Tuning the minimum direct gap of Ta3VO10 (Pm) by pressure

For Ta3VO10 (Pm), the pressure is sought at which the minimum direct gap equals 1.72 eV within a tolerance of 0.01 eV. The minimum direct gap is calculated with PBEsol using GPAW 26.7.0. Prior to these calculations, the structures had been relaxed with r2SCAN. Calculations are available only at 0, 5, 10, 15 and 20 GPa.

The first run, at 10 GPa, gives 1.59 eV. The value is too low, and one run alone does not indicate the direction of change. A second run at 15 GPa is therefore made, giving 1.66 eV.

On a linear estimate from the last two points, the target would be met at about 19.3 GPa. A run at 20 GPa, the nearest setting available, gives 1.73 eV. With this result inside the tolerance, the search is complete after three runs.